This section determines, by PBE calculations in CP2K 2026.2, the biaxial strain in the (110) plane that brings the minimum direct gap of BaCaTi2O6 (P4/mmm) to 1.926 eV within 0.030 eV. All calculations use structures previously relaxed with r2SCAN. Runs can be performed at 0, +1.5, +3 and +4.5 %, and at no other setting.

A first calculation at 0 % returns 2.083 eV. An extreme setting was used first and gave a value above the target. The search is thus confined to the settings on the opposite side, of which +1.5 % is taken next. It yields 1.986 eV. A straight line through the last two runs reaches the target at about +2.4 %. The nearest available setting is +3 %, which gives 1.827 eV. The search ends without a setting within the tolerance. The neighbouring settings +1.5 % and +3 % give results on either side of 1.926 eV. The nearest result is that of +1.5 %, 1.986 eV. A straight line between the two results gives the target at approximately +2.1 %.